For Li5PS4Cl2 (Amm2), the strain along [010] under uniaxial stress is varied until the band gap comes to 3.972 eV within 0.006 eV, with each run calculated by HSE06 in VASP 6.6.1. All structures come from an earlier relaxation with r2SCAN. For now, the runs are limited to the settings -1.5, -0.75, 0, +0.75 and +1.5 %.

A first run at -1.5 % comes out at 3.901 eV. Too low at the extreme setting means the remaining settings are all on one side. The next run uses -0.75 % and returns 3.932 eV.

Using a straight line through the two latest results gives about +0.22 %, and the run at 0 %, the nearest setting, gives 3.958 eV. From the last two runs, a straight line puts the target at about +0.40 %. Closest to that is +0.75 %, with a result of 3.990 eV. No available setting gives a result within the tolerance. The target 3.972 eV falls between the results for 0 % and +0.75 %, two neighbours, and 0 % comes closest at 3.958 eV. Interpolating in a straight line gives about +0.33 %.